A target effective electron mass among crystals of space group I4/mmm

Among 11 crystals of space group I4/mmm, the aim is to find one whose effective electron mass equals 0.55 mₑ to within 0.02 mₑ. Candidates are calculated one after another with PBEsol in VASP 6.6.1.

For each candidate, the band gap is known from earlier calculations and is given below.

```
candidate      band gap (eV)
Ba4Sb2O                0.501
Ba3Bi2O6               0.334
Na2Li2I2O              3.185
Na2HgSe2               1.000
K2PbF4                 3.322
Sr2Ca2As2O             1.135
Ca4Sb2O                0.801
Bi2SO2                 0.772
Li2Ta2CdO7             1.880
Ba2SrCaTi4O12          1.766
Sr4Sb2O                0.863
```

For crystals of space group I4/mmm, earlier results indicate that the band gap and the effective electron mass mostly rise together: a larger band gap tends to accompany a larger effective electron mass. The choice of candidates follows this.

Starting with Li2Ta2CdO7, the effective electron mass is found to be 0.63 mₑ. This result is too high, so the next candidate has a smaller band gap: Ba2SrCaTi4O12, with 1.766 eV. It gives 0.54 mₑ. With this result the search for a crystal matching 0.55 mₑ is complete.